Here we search 10 crystals of space group R3m for one with a minimum optical phonon frequency of 21 cm⁻¹, with a tolerance of 5 cm⁻¹. Each step is a SevenNet-l3i5 calculation in SevenNet for a single candidate. The following table collects the bulk modulus of each candidate from earlier calculations.

| candidate | bulk modulus (GPa) |
|---|---|
| ScZnInO4 | 140 |
| SiGePbC | 77 |
| HfMoCN | 331 |
| Y3GaInN5 | 180 |
| TiNbSiC | 157 |
| Si3Sn7 | 42 |
| ZrNbSiC | 169 |
| HfNbSiC | 171 |
| AlGa4AsP4 | 71 |
| AlIn4N5 | 135 |

Earlier results tell us something helpful about crystals of space group R3m: those with a higher bulk modulus mostly have a higher minimum optical phonon frequency. We let this guide the search.

Our first calculation is for AlIn4N5, with a result of 54 cm⁻¹.

To bring the value down toward the target, we try AlGa4AsP4, with a lower bulk modulus of 71 GPa. The result is 49 cm⁻¹.

The result is above the target. Following the rule of thumb, we move to a lower bulk modulus and choose Si3Sn7 (42 GPa), which gives 24 cm⁻¹.

This lies within the tolerance, so the search ends with this crystal.